The aim is to find the strain along [0001] under uniaxial stress at which the mean nearest-neighbour distance of LuFe6Si3Ge3 (P-6m2) reaches 2.4976 Å, within 0.0020 Å. This is determined by calculations with SevenNet-l3i5 in SevenNet 0.13.0. No settings other than 0, +0.8, +1.6 and +2.4 % are accessible to calculation.

Starting at +1.6 %, the calculation gives 2.4824 Å.

At this stage the result was too low. It is known that stretching a crystal usually moves its atoms apart. Accordingly, the search moved to +2.4 %, where the calculated value was 2.4967 Å. As this is within the tolerance of the target value, no further runs were made. The search required two runs.